**Finding the right density of states near the Fermi level among crystals that contain yttrium**

To find which of 8 crystals that contain yttrium reached a density of states near the Fermi level of 0.46 states/eV per atom, within 0.01 states/eV per atom, candidates were calculated singly with LDA in CP2K.

The table below shows the mean nearest-neighbour distance for every candidate, taken from earlier calculations.

```json
[
  {"candidate": "YC2 (P6/mmm)", "mean nearest-neighbour distance (Å)": 1.964},
  {"candidate": "YCI (C2/m)", "mean nearest-neighbour distance (Å)": 2.218},
  {"candidate": "KYCu2O4 (Amm2)", "mean nearest-neighbour distance (Å)": 1.968},
  {"candidate": "YS (rock salt)", "mean nearest-neighbour distance (Å)": 2.701},
  {"candidate": "YZn5 (P6/mmm)", "mean nearest-neighbour distance (Å)": 2.602},
  {"candidate": "YSbTe4 (P-6m2)", "mean nearest-neighbour distance (Å)": 3.041},
  {"candidate": "YIn3 (Cu3Au type)", "mean nearest-neighbour distance (Å)": 3.191},
  {"candidate": "YTe (rock salt)", "mean nearest-neighbour distance (Å)": 3.014}
]
```

Previous calculations on crystals that contain yttrium had shown a tendency for the density of states near the Fermi level to be higher when the mean nearest-neighbour distance was larger. That tendency guided which candidate came next.

The search began with YSbTe4, which gave 0.58 states/eV per atom. The value was too high, pointing to a smaller mean nearest-neighbour distance. The next candidate, YZn5 with 2.602 Å, gave 0.33 states/eV per atom. Fitting a straight line to the two latest results gave a mean nearest-neighbour distance of about 2.830 Å. The nearest remaining candidate, YS with 2.701 Å, yielded 0.41 states/eV per atom. That was too low, so the next candidate had a larger mean nearest-neighbour distance: YTe, with 3.014 Å. It gave 0.53 states/eV per atom. That was where the search stopped. Both the earlier results and the guiding rule pointed to a mean nearest-neighbour distance between 2.701 Å and 3.014 Å, but none of the remaining candidates sat in that window. YS had come closest, at 0.41 states/eV per atom.